### A wanted volume per atom for W4SeS7 (Pm) by adjusting the strain along [010] under uniaxial stress

The question is which strain along [010] under uniaxial stress gives W4SeS7 (Pm) a volume per atom of 17.32 Å³, with a tolerance of 0.01 Å³. GFN1-xTB calculations in tblite settle it. The available settings are -1, -0.5, 0, +0.5 and +1 %. No other setting can be run.

A first run at -1 % yields 17.14 Å³. It is known that stretching a crystal usually gives it more volume. Because the current value is too low, the next run used 0 % and obtained 17.26 Å³. The last two runs, joined by a straight line, point to about +0.50 %. At +0.5 %, the nearest available setting, the result is 17.32 Å³. This is within the tolerance. The search is complete after three runs.